The question is which pressure brings the mean nearest-neighbour distance of Al (fcc) to 2.761 Å, within 0.009 Å. Runs with PBEsol in Quantum ESPRESSO are used to find it. The search is restricted to 0, 3, 6 and 12 GPa, since runs are possible at these settings alone.

The initial setting is 12 GPa. It gives 2.733 Å.

The value obtained so far was too low. It is known that pressure usually brings the atoms closer together. The next run therefore used 6 GPa, on the side this points to. It gave 2.779 Å.

The settings 6 GPa and 12 GPa are adjacent in the available range. The target, 2.761 Å, falls between their results. Neither result is within the tolerance, so no setting meets the target. The nearest result comes from 6 GPa and is 2.779 Å. Linear interpolation between the two places the target at about 8.3 GPa.